Our aim was to identify, among 12 crystals that contain selenium, a crystal with a minimum direct gap of 1.14 eV to within 0.05 eV. Each candidate's minimum direct gap was calculated in turn with PBEsol+D3(BJ) in GPAW. All calculations start from structures that had previously been relaxed with PBE. Below, each candidate appears with its mean atomic mass, which was available from the outset.

```
candidate      structure  mean atomic mass (u)
Mg3Zn5Se7S            Pm                    62
ZnSe         zinc blende                    72
Zn4TeSe2S             Pm                    72
Na4SeS              Amm2                    34
GeSe4C                Cc                    67
ZnBeSe2            I-42d                    58
AlCuSe2            I-42d                    62
ZnSe              P6_3mc                    72
Zn8Te3Se3S2           Pm                    75
LiInSe2           Pna2_1                    70
Te5Se                 P2                   119
ZnCdSeS             P3m1                    72
```

Since earlier work on crystals that contain selenium found that a higher mean atomic mass usually accompanies a smaller minimum direct gap, the candidates were chosen with this in mind.

Our starting point was Te5Se, for which the calculation gave 0.21 eV. The result was too low. We therefore chose a candidate with a lower mean atomic mass, Zn8Te3Se3S2 with 75 u, and obtained 0.39 eV. That was lower than wanted, so the search continued with ZnBeSe2, which has a lower mean atomic mass at 58 u. Its result was 2.28 eV. A straight line through the last two results puts the target at a mean atomic mass of about 68 u. Of the remaining candidates, GeSe4C comes nearest with 67 u, and it gave 1.13 eV. This is the crystal that was sought, so the search ended here after four runs.